## Progress on finding a wanted formation energy among crystals that contain europium

We calculate the formation energy of 16 crystals that contain europium one by one with SevenNet-l3i5 in SevenNet 0.13.0 until one reaches -0.878 eV/atom within 0.080 eV/atom.

For each candidate, the mean nearest-neighbour distance is already known from earlier calculations:

| candidate | structure | mean nearest-neighbour distance (Å) |
|---|---|---|
| EuSiN2 | P3m1 | 1.89 |
| EuAl9NiPd | P-6m2 | 2.56 |
| EuAgO2 | R-3m | 2.14 |
| Eu2Sc2As2C | P-6m2 | 2.62 |
| EuCuO2 | R-3m | 1.94 |
| Ba3EuSi8 | Cmmm | 2.72 |
| EuSnN2 | P3m1 | 2.15 |
| EuPd2AsP | P4mm | 2.57 |
| Eu3In2O5F2 | I4/mmm | 2.30 |
| NaEuTl2 | P4/mmm | 3.36 |
| Eu2TeS | P4/mmm | 3.13 |
| NaEuZn2 | P4/mmm | 3.20 |
| EuMg2Bi2 | P-3m1 | 3.05 |
| EuAl2In2 | Imm2 | 2.85 |
| LiEuO2 | R-3m | 1.96 |
| EuGaO3 | C2/m | 2.00 |

The search relies on earlier results for crystals that contain europium, in which a larger mean nearest-neighbour distance mostly comes with a higher formation energy.

The search begins with LiEuO2. Its formation energy is -2.304 eV/atom.

We are below the target and move to a larger mean nearest-neighbour distance: EuAl2In2, at 2.85 Å, yields -0.247 eV/atom.

The linear estimate through the last two points is a mean nearest-neighbour distance of 2.58 Å. The nearest candidate still open is EuPd2AsP, with 2.57 Å. The result is -0.860 eV/atom.

With this result the crystal matches -0.878 eV/atom, and the search stops after three runs.